**Which thickness of a film with (110) faces gives Pt (fcc) the wanted surface energy**

At which thickness of a film with (110) faces does the surface energy of Pt (fcc) reach 2.082 J/m², within 0.005 J/m²? We answer this with MEAM calculations in LAMMPS 22 Jul 2025. Runs are only possible at the settings 4.2, 7, 9.8 and 12.6 Å.

A first run at 9.8 Å yields 2.186 J/m².

The value is too high. With a single point the direction is unclear, so we try 4.2 Å, which gives 2.083 J/m².

That is close enough to the target of 2.082 J/m², and no further runs are needed.